At which strain along [010] under uniaxial stress does Ga3In5Te3Se5 (Cm) reach a band gap of 0.220 eV, within 0.010 eV? We settle this with PBE+D3(BJ) calculations done in VASP. We can run the calculation at -3, -2, -1 and 0 %, but not at settings between these values.

The search begins at -3 %, with a result of 0.350 eV. The first run already used the setting at the end of the range, and its value came out too high. Only settings on one side remain, so the next run used -2 %, which gave 0.287 eV.

From a linear estimate through the last two points, the target lies near -0.9 %. We ran the closest available setting, -1 %, and obtained 0.222 eV. That meets the target of 0.220 eV within the tolerance, which ends the search after three runs.

For reference, all of these runs are collected in the following table in the order they were carried out.

```
strain (%)  band gap (eV)
-3                  0.350
-2                  0.287
-1                  0.222
```